Calculations with PBE in VASP were performed for one candidate at a time, in order to identify among 11 films that contain tungsten one whose density of states near the Fermi level is 0.785 states/eV per atom, within 0.030 states/eV per atom. The mean nearest-neighbour distance of each candidate, as known from earlier calculations, is listed in the following table.

| candidate | crystal structure | film | mean nearest-neighbour distance (Å) |
|---|---|---|---|
| Zr3Ru2WSi3(010) | Amm2 | 11.9 Å | 2.5756 |
| TiAl6W(010) | C2/m | 7.6 Å | 2.6654 |
| WSiC2(11-20) | P6_3mc | 7.8 Å | 1.9023 |
| TaNb2W2Mo(010) | – | 9 Å, Ta at the surface | 2.7363 |
| Ti4Ni3W2(111) | – | 10 Å, W at the surface | 2.4526 |
| WMoSi4(100) | C2/m | 7.9 Å | 2.5474 |
| W2MoSi6(110) | Fmmm | 7.9 Å | 2.4747 |
| Nb2WMo2(101) | I4/mmm | 6.3 Å | 2.5964 |
| Nb2WCN2(010) | Amm2 | 8.9 Å | 2.1607 |
| ZrWTe8(100) | P422 | 13.2 Å | 2.8679 |
| VWO4(010) | Cmmm | 10.3 Å | 1.9455 |

The selection was guided by earlier results for films that contain tungsten, in which a larger mean nearest-neighbour distance is mostly accompanied by a higher density of states near the Fermi level.

For Ti4Ni3W2(111), the first candidate, the calculation gave 1.267 states/eV per atom.

This result is too high, so a candidate with a smaller mean nearest-neighbour distance was taken next: WSiC2(11-20), with a mean nearest-neighbour distance of 1.9023 Å. It gave 0.297 states/eV per atom.

The two most recent results, joined by a straight line, point to a mean nearest-neighbour distance of roughly 2.1792 Å. Nb2WCN2(010), with 2.1607 Å, is the nearest remaining candidate, and its calculation gave 0.506 states/eV per atom.

The search was concluded without a match. On the basis of the results obtained and the rule by which the search was guided, the sought crystal would be expected to have a mean nearest-neighbour distance between 2.1607 Å and 2.4526 Å, but none of the remaining untried candidates falls in that range. The closest value found was that of Nb2WCN2(010), at 0.506 states/eV per atom.